Calculations with PBEsol in SIESTA 5.4.2 were used to determine the share of Ga replaced by In at which the lattice parameter c of Ga6As5P (Cm) reaches 6.918 Å, within 0.030 Å. No settings other than 0, 16.7, 50, 83.3 and 100 % were considered in the calculations.

A first run is made at 16.7 %. It gives 7.018 Å. The result lies above the target. To find the direction, a second run is performed at 83.3 %, which yields 7.359 Å. The direction of the last step proved wrong, and the setting is changed to 0 %, on the other side. This gives 6.936 Å. The deviation from the target is within the tolerance. The search was therefore closed.